### Selection of crystals that contain titanium by degree of spin polarisation near the Fermi level

Which of 8 crystals that contain titanium has a degree of spin polarisation near the Fermi level of 101.4 %, to within 4.0 %? To answer this, the degree of spin polarisation near the Fermi level is calculated for individual candidates in turn, using BLYP in SIESTA 5.4.2. The calculations were performed on structures that had been relaxed beforehand with PBEsol. The mean atomic masses of the candidates are known beforehand and are tabulated below.

```json
[
  {"candidate": "TiNbO4", "structure": "I-4m2", "mean atomic mass (u)": 34.1},
  {"candidate": "TiCu2Au", "structure": "P4/mmm", "mean atomic mass (u)": 93.0},
  {"candidate": "TiFeSb", "structure": "half-Heusler", "mean atomic mass (u)": 75.2},
  {"candidate": "Ti2Co", "structure": "I4/mmm", "mean atomic mass (u)": 51.6},
  {"candidate": "Ti2CoCu", "structure": "P4/mmm", "mean atomic mass (u)": 54.6},
  {"candidate": "TiVO4", "structure": "R-3m", "mean atomic mass (u)": 27.1},
  {"candidate": "TiVO4", "structure": "Cmmm", "mean atomic mass (u)": 27.1},
  {"candidate": "TiTaO4", "structure": "R-3m", "mean atomic mass (u)": 48.8}
]
```

For crystals that contain titanium, earlier results indicate that the degree of spin polarisation near the Fermi level is mostly lower where the mean atomic mass is higher. This trend is used to select the next candidate. The initial candidate is TiNbO4, which gives 52.6 %. To raise the result, the next crystal has a lower mean atomic mass: TiVO4 (R-3m), at 27.1 u. Its calculation gives 100.0 %. The crystal sought has thus been found after two runs.